Question: at what biaxial strain in the (010) plane does the band gap of ZrHfSn2Se8 (C2) reach 0.72 eV, within 0.01 eV? I answered this with PBEsol calculations in VASP. Only -3, -2, -1 and 0 % can be run, and nothing in between.

At 0 % the result is 0.84 eV. Result of the first run is too high, and it was taken at the outermost setting. The search therefore continues on the only side left, with −1 %, giving 0.80 eV. From a linear estimate the target lies at about −3.0 %, so next is −3 %, the closest available. It gives 0.72 eV. The target was 0.72 eV, and this result is within the tolerance, which ends the search.